PBEsol calculations in GPAW are used to find the thickness of a film with (101) faces that gives FePt (P4/mmm) a net spin moment per atom of 1.82 μB. A result within 0.01 μB counts as a match. No setting other than 4.4, 6.5, 8.7 and 10.9 Å is open for a run.

The search starts at 10.9 Å. The result there is 1.65 μB. The search began at the end of the range. That first value was too low. So the remaining settings all lie on one side. Next comes 6.5 Å, which gives 1.68 μB. Not far enough yet. The next setting is 4.4 Å, further in the same direction. It gives 1.82 μB. This lies close enough to the target of 1.82 μB. The search stops after three runs.

Each run from the text above appears in the following table. Rows follow the order of the runs.

| thickness (Å) | net moment per atom (μB) |
|---|---|
| 10.9 | 1.65 |
| 6.5 | 1.68 |
| 4.4 | 1.82 |